The target is a density of 4.4 g/cm³, within 0.1 g/cm³, among 11 crystals that contain zinc. Calculations with PBEsol in VASP 6.6.1 were done for one candidate at a time.

The mean atomic mass was already available for all the candidates and is listed below.

```
candidate         structure  mean atomic mass (u)
ZnCd3TeSe3             Amm2                 95.89
ZnCdO2                 R-3m                 52.45
ZnGeBi2O6                R3                 65.20
Na4ZnCdFe2As4         I-42m                 56.76
ZnCd2SeS2             I-4m2                 72.22
Mg5Zn5AgAu               Pm                 62.77
MnZnO2                   Cm                 38.08
Zn2CoO3                Imm2                 39.62
Mg3Zn4O7                 Cm                 31.89
Mg3Zn2CdO6             P31m                 34.34
ZnInGe         half-Heusler                 84.28
```

Previous results indicate that, for crystals that contain zinc, those with a higher mean atomic mass tend to have a higher density as well. I used this to select the candidates.

The first candidate is ZnCdO2, and its density comes out as 7.7 g/cm³.

As this is too high, a crystal with a lower mean atomic mass was needed, and Mg3Zn4O7, at 31.89 u, gives 4.5 g/cm³.

This is close enough to 4.4 g/cm³ to meet the tolerance, so this crystal is the one that was wanted.